The aim here is to find the strain along [100] under uniaxial stress at which Ba2NbFeO6 (P4/mmm) has a volume per atom of 13.132 Å³, within 0.008 Å³, using PBEsol calculations in VASP. Calculations can be carried out only at 0, +1, +2 and +3 %, so any answer is restricted to these settings.

The first run, at +3 %, gives 13.184 Å³. Because stretching a crystal usually gives it more volume and the current value is too high, the workflow selects +1 % as the next setting. It returns 13.082 Å³. A straight line through the last two runs reaches the target at about +2.0 %. The nearest available setting is +2 %, which gives 13.132 Å³. This meets the target of 13.132 Å³ within the tolerance, which concludes the search.

The following table records each of the runs in turn, from first to last.

<table>
<tr><th>strain (%)</th><th>volume per atom (Å³)</th></tr>
<tr><td>3</td><td>13.184</td></tr>
<tr><td>1</td><td>13.082</td></tr>
<tr><td>2</td><td>13.132</td></tr>
</table>